# Biaxial strain in its plane as a control parameter for the mean nearest-neighbour distance of IrO2 (single layer)

The aim here is to find the biaxial strain in its plane at which the mean nearest-neighbour distance of IrO2 (single layer) equals 2.0237 Å to within 0.0008 Å. The calculations use r2SCAN as implemented in VASP. Calculations are available only at 0, +0.5, +1 and +2 %.

A first calculation at 0 % yields 2.0198 Å. It is known that stretching a crystal usually moves its atoms apart. Given a result that is too low, the search continued with +1 %, which gave 2.0274 Å. A linear estimate from the last two runs places the target near +0.51 %. The closest setting that can be used is +0.5 %, and it yields 2.0236 Å. This lies within the tolerance, and the search ends after three runs.